Using SIESTA 5.4.2 and LDA, we sought the thickness of a film with (010) faces at which the work function of TaMo (Cmmm) comes to 4.567 eV, with a tolerance of 0.004 eV. Prior to these runs, each structure was relaxed with PBE. We can run at 7, 9.3, 11.6 and 14 Å and at no other setting.

Starting at 14 Å, we obtain 4.482 eV. With the first run at an extreme setting and its value too low, the search can only continue to one side. 9.3 Å gives 4.488 eV.

The step helped but fell short. A run further on, at 7 Å, gives 4.568 eV. The result is within tolerance, which ends the search after three runs.